The task is to find the pressure at which ZrHf7C8 (C2/m) has a mean nearest-neighbour distance of 2.313 Å, to within 0.001 Å. I use PBE in GPAW for the runs. Only the following settings can be used for a run: 0, 2.5, 5 and 10 GPa.

I start at 0 GPa, which gives 2.328 Å. So far the result has been too high. Pressure usually brings the atoms closer together, which is why I chose 2.5 GPa for the next run. The result was 2.320 Å.

A linear estimate from the last two runs puts the target near 4.7 GPa, so I run at 5 GPa, the closest setting available. It gives 2.313 Å. That is within the tolerance, so the search stops here.